We want to find the biaxial strain in the (001) plane at which the density of ZrHf3N2 (Amm2) reaches 12.207 g/cm³, within 0.020 g/cm³. To answer this, we run calculations with PET-OMAD-S in UPET. The calculations are possible at -3, -2, -1 and 0 % and at no other setting.

We start at 0 % and obtain 11.885 g/cm³. So far the result is too low. We know that stretching a crystal usually lowers its density. This points to −2 %, which yields 12.215 g/cm³.

This lies within the tolerance of the target, so the search ends after two runs. An interpolation between the runs gives about −1.95 % as the setting for exactly 12.207 g/cm³.